We have 10 crystals that contain titanium and want one with a refractive index of 2.8, within 0.1. The refractive index is calculated for one candidate at a time, with LDA using Quantum ESPRESSO.

The table below lists the band gap of each candidate, taken from earlier calculations.

| candidate | structure | band gap (eV) |
|---|---|---|
| BaSrTi2O6 | Fm-3m | 1.8 |
| TiO2 | Fd-3m | 3.4 |
| Mg2TiSiO6 | R3 | 3.5 |
| HfTiO4 | I-4m2 | 2.3 |
| PbTiO3 | P4mm | 1.6 |
| SrTiO3 | cubic perovskite | 1.9 |
| BaTiO3 | R3m | 2.1 |
| TiO2 | P4_2/mnm | 1.9 |
| TiPtSi | half-Heusler | 0.9 |
| TiPtGe | half-Heusler | 0.9 |

Among crystals that contain titanium, earlier results show a general pattern: where the band gap is larger, the refractive index is mostly lower. This helps guide the search.

The search starts with HfTiO4, which gives 2.3. Below the target: a smaller band gap is needed, and BaSrTi2O6, at 1.8 eV, gives 2.6. A straight line through the last two results puts the target at a band gap of about 1.5 eV. Of the remaining candidates, PbTiO3 comes nearest, with 1.6 eV, and gives 2.7. That is close enough to 2.8, and the search ends with this crystal.